# Screening crystals that contain molybdenum for a target volume per atom

Of 12 crystals that contain molybdenum, which reaches a volume per atom of 15.1 Å³ (tolerance 0.2 Å³)? Each candidate is calculated in turn with MACE-MPA-0 in MACE. The table gives the known mean atomic mass of each candidate.

```
candidate,mean atomic mass (u)
MoSi2C3 (Imm2),31.4
HfMoAs4 (Cm),95.7
Hf2TiMoSi4 (Pmm2),76.6
NbMoN2 (P321),54.2
Pd3Rh5Mo (Imm2),103.3
CrAlMoC (P6_3mc),46.7
WMoO6 (Imma),47.0
Co3Pd2MoSi3 (Amm2),63.3
ReW2MoO12 (P4mm),52.6
TaCo6Mo (P-6m2),78.8
CrMo2 (P-3m1),81.3
KLaMoO4 (I4mm),48.3
```

For crystals that contain molybdenum, mean atomic mass and volume per atom have mostly risen together in earlier results: a higher mean atomic mass, a larger volume per atom. Candidates are picked accordingly. First candidate: Co3Pd2MoSi3, with a volume per atom of 12.4 Å³. Being below the target, this result points to a crystal with a higher mean atomic mass. HfMoAs4, whose mean atomic mass is 95.7 u, gives 18.3 Å³. A straight line through the last two results puts the target at a mean atomic mass of about 78.1 u. Nearest among those left: TaCo6Mo (78.8 u), giving 11.9 Å³. Linear estimate from the last two results: mean atomic mass about 87.2 u. Closest remaining candidate CrMo2 (81.3 u) gives 15.1 Å³. This crystal meets the target within tolerance, found after four runs. End of search.